# Screening crystals that contain gallium for a chosen shear modulus

The question is which of 11 crystals that contain gallium has a shear modulus of 60 GPa, within 2 GPa. The shear modulus is calculated for one candidate at a time with SevenNet-0 in SevenNet 0.13.0.

From earlier calculations, the formation energy of each candidate is already known:

| candidate | structure | formation energy (eV/atom) |
|---|---|---|
| Mg3GaN | Pm-3m | −0.39 |
| BaGa4Sn | P3m1 | −0.31 |
| LuAlGa2O6 | R3 | −2.58 |
| GaIn2Cu3Se6 | P-4m2 | −0.46 |
| ScAlGa2O6 | R3 | −2.55 |
| AlGaInSb3 | P1 | −0.02 |
| Al2GaBSb3N | Amm2 | −0.04 |
| MgZnGa4N4F4 | F-43m | −1.06 |
| Al2GaInSiO8 | Cm | −2.36 |
| Ti4Ga2Fe5Co | Amm2 | −0.44 |
| ScZnGaO4 | Imma | −2.35 |

The choice of candidates is guided by earlier results for crystals that contain gallium, in which a higher formation energy has mostly gone together with a lower shear modulus.

First up is GaIn2Cu3Se6, with a result of 16 GPa. That is too low, so the next candidate should have a formation energy that is lower: Al2GaInSiO8, with −2.36 eV/atom. It gives 69 GPa. The result is too high, so a crystal whose formation energy is higher comes next. That is ScZnGaO4 (−2.35 eV/atom), which gives 60 GPa. That matches the target of 60 GPa, and the search ends after three runs.